The aim of this search is to find the biaxial strain in the (001) plane at which the mean nearest-neighbour distance of Al3Ga3In2N8 (Pm) reaches 1.9319 Å, within 0.0004 Å. Each setting is checked by a calculation with PBEsol in VASP 6.6.1. Runs are possible only at the following settings: -1.5, -1, -0.5 and 0 %.

The search begins at -1 %, where the calculation gives 1.9290 Å. The value obtained so far is too low. Because stretching a crystal usually moves its atoms apart, the search moves to 0 %, which gives 1.9349 Å. The linear estimate from the last two runs is about -0.51 %. Taking the nearest available setting, -0.5 %, the calculation gives 1.9320 Å. Since the result falls inside the tolerance, the search is complete after three runs.

All of these runs are collected in the following table, in the sequence in which they were carried out.

| strain (%) | mean nearest-neighbour distance (Å) |
|---|---|
| -1 | 1.9290 |
| 0 | 1.9349 |
| -0.5 | 1.9320 |